Among 12 crystals that contain iron, we seek one with a net spin moment per atom of 1.279 μB within 0.070 μB. The net spin moment per atom is calculated for one candidate at a time with r2SCAN in GPAW.

The density of states near the Fermi level of each candidate, known from earlier calculations, is listed below.

```
candidate,structure,DOS within 0.2 eV of the Fermi level (states/eV per atom)
Fe5Co2Ni2Pt,P4mm,0.66
FeRuBi2O6,R3,0.36
FeNi,P4/mmm,0.61
Fe4Co2SiGe,P-4m2,0.59
FeRuSb2O6,Cm,0.23
NbFePb2O6,P4/mmm,0.11
FePtB,Fmmm,0.37
Fe2Ni,antifluorite,0.76
FeRuBi2O6,R-3m,0.28
FeRh,CsCl type,0.80
Fe3Co2Ni,P-3m1,1.13
FePt3,Cu3Au type,0.70
```

For crystals that contain iron, prior data suggest that the density of states near the Fermi level and the net spin moment per atom rise together: a higher density of states near the Fermi level mostly coincides with a larger net spin moment per atom. This relation is used to guide the search.

The search starts with Fe5Co2Ni2Pt, which gives 2.078 μB. The value lies above the target. The next candidate, FePtB, has a lower density of states near the Fermi level of 0.37 states/eV per atom and gives 0.930 μB. With the result too low, Fe4Co2SiGe is selected for its higher density of states near the Fermi level (0.59 states/eV per atom). Its calculated value is 1.377 μB. The search ends without a crystal meeting the target of 1.279 μB. Given the computed values and the selection rule, a suitable crystal should have a density of states near the Fermi level in the range 0.37 states/eV per atom to 0.59 states/eV per atom, yet no untried candidate lies in that range. The nearest value, 1.377 μB, was obtained for Fe4Co2SiGe.